Finding the biaxial strain in the (0001) plane that gives Ti3Co3SiGe2 (P-6) its desired mean nearest-neighbour distance

The aim here is to find the biaxial strain in the (0001) plane at which Ti3Co3SiGe2 (P-6) attains a mean nearest-neighbour distance of 2.4198 Å, to within 0.0020 Å. The answer comes from calculations with PBEsol, run in GPAW. Within this study, a crystal can be computed at -2, -1, 0, +1 and +2 % only.

Starting at 0 % gives a value of 2.3999 Å. It is well established that stretching a crystal usually moves its atoms apart. As the current result was too low, the setting +2 % was the sensible next choice, and it returned 2.4191 Å. The value is acceptably close to 2.4198 Å, and no further runs are required.